## B4SbP3 (P-43m): finding the biaxial strain in the (110) plane that gives a target minimum direct gap

This study searches for the biaxial strain in the (110) plane that brings the minimum direct gap of B4SbP3 (P-43m) to 1.590 eV, to within 0.010 eV, using HSE06@PBE calculations in GPAW. The crystal structures used here had been relaxed beforehand with PBE. Runs can be performed at 0, +1, +2 and +3 %, and at no settings in between.

A first calculation at +1 % returns 1.493 eV. To learn which way the value moves, a second run is made at +2 %, since the result so far is too low. This run gives 1.392 eV. From the last two runs, a linear estimate puts the target at about 0.0 %. The closest setting available is 0 %, and there the result is 1.593 eV. The result lies within the tolerance, and the search is complete after three runs.